The target is a density of 3.11 g/cm³ for Ca4SiBr4 (P-43m), with a tolerance of 0.02 g/cm³. The setting varied is the share of Br replaced by I. Each run uses LDA in VASP. Only the settings 0, 25, 50, 75 and 100 % were available for the runs.

The starting point is 50 %. It gives 3.08 g/cm³. The value is too low. A single run cannot show the trend, so we also run at 75 %. That gives 3.17 g/cm³. Between 50 % and 75 % there is no further setting to try. The target of 3.11 g/cm³ falls between their results, yet neither is close enough. Of the two, 50 % comes closest with 3.08 g/cm³. A straight line through both results crosses the target at roughly 58 %.